### Zr2HfSe3S3 (P3m1): band gap against strain along [11-20] under uniaxial stress

Aim: find the strain along [11-20] under uniaxial stress at which Zr2HfSe3S3 (P3m1) has a band gap of 0.540 eV, within 0.030 eV, using r2SCAN+rVV10 in VASP. Relaxation of the structures was done earlier with r2SCAN+D3(BJ), not with the method used here. The only available settings are -4.5, -3, -1.5 and 0 %.

The first run, at -1.5 %, gives 0.719 eV.
That is too high, and one run does not show which way to go, so a second run follows at -3 %: 0.523 eV.
This is within tolerance of the target, so the search ends.
Interpolation between the runs puts exactly 0.540 eV at about -2.87 %.